The task is to find the biaxial strain in the (010) plane at which the density of SiGeO4 (C2) reaches 2.62 g/cm³, within 0.01 g/cm³. This is determined by calculations with MACE-MPA-0 in MACE. Settings other than 0, +1, +2 and +3 % cannot be run.

A first calculation at 0 % yields 2.76 g/cm³.

Given that the present value is too high and that stretching a crystal usually lowers its density, the appropriate next setting is +2 %. It gives 2.66 g/cm³.

The linear estimate is +2.8 %. The next run is therefore at +3 %, and it gives 2.61 g/cm³.

The result is within the tolerance, so no further runs are needed. Total: three runs.